We want to find the strain along [110] under uniaxial stress at which Pt (fcc) has a density of 21.48 g/cm³, give or take 0.01 g/cm³. The runs use PBEsol in the unnamed plane-wave code. Only the following settings are available for runs: 0, +1.5, +3 and +4.5 %.

The first run, at 0 %, gives 21.55 g/cm³.
The current result is too high. It is known that stretching a crystal usually lowers its density, so the search continues with +3 %. This gives 21.44 g/cm³.
A linear estimate from the last two runs suggests +1.9 %. The nearest setting on offer is +1.5 %, and it gives 21.48 g/cm³.
The result falls within the tolerance, which completes the search.